The question for TiWO4 (P2_1/c) is at which strain along [100] under uniaxial stress its volume per atom reaches 11.202 Å³, within 0.006 Å³. We are answering it with PBE calculations in VASP. Runs are only possible at -2, -1, 0, +1 and +2 %.

First up is the run at 0 %, which gives 11.151 Å³. Our current value is too low, and stretching a crystal usually gives it more volume. That tells us which side to search, so the next setting was +2 %, giving 11.204 Å³.

With that inside the tolerance, we can stop. The search used two runs altogether. For exactly 11.202 Å³, interpolation between the runs gives a setting of about +1.92 %.